# Setting the strain normal to the plane of IrO2 (rutile) by adjusting the biaxial strain in the (001) plane

I search for the biaxial strain in the (001) plane at which the strain normal to the plane of IrO2 (rutile) comes to -1.468 %, accepting a deviation of 0.200 %. Each run is a PBEsol calculation in the unnamed plane-wave code. Runs are only possible at -2.4, -1.2, +1.2 and +2.4 %.

Starting at -2.4 %, I get 1.522 %. The result is too high. I know that a crystal that is stretched in a plane usually gets thinner across it, so the next setting is +1.2 %. It gives -0.786 %. I draw a straight line through the last two results. It meets the target near +2.3 %, so I run at +2.4 %, the closest setting, and get -1.589 %. That is close enough to the target of -1.468 %, and I stop.